Goal: find the pressure at which the band gap of Sr2ZrSnO6 (Pmm2) reaches 2.799 eV, within 0.060 eV. Calculations with PBEsol in Quantum ESPRESSO 7.5 are used to answer this. Of all possible settings, only 0, 4, 8 and 12 GPa can be used in a run.

The search starts at 0 GPa, which gives 2.644 eV.

With the starting run at the edge of the range and its value too low, all remaining candidates lie on one side. Result for 8 GPa: 3.182 eV.

A straight line through the last two runs reaches the target near 2.3 GPa. The nearest available setting is 4 GPa, which gives 2.927 eV.

Search ends without a match. The target of 2.799 eV lies between the results for 0 GPa and 4 GPa, which are neighbouring settings, but neither is within tolerance. Closest is 4 GPa at 2.927 eV. A straight line between the two results reaches the target at about 2.2 GPa.